The aim here is to find the biaxial strain in the (001) plane at which TaRu (P4/mmm) attains a density of 15.63 g/cm³, to within 0.02 g/cm³. The answer comes from calculations with LDA, run in Quantum ESPRESSO. Calculations are available only at the following settings: -2, -1, 0, +1 and +2 %.

A first calculation at 0 % yields 15.43 g/cm³. It is well established that stretching a crystal usually lowers its density. As the current result was too low, the setting -1 % was the sensible next choice, and it returned 15.53 g/cm³.

The two latest results, joined by a straight line, suggest about -2.0 %. At -2 %, the closest available value, the calculation gives 15.64 g/cm³. That is close enough to the target of 15.63 g/cm³, so the search stops after three runs.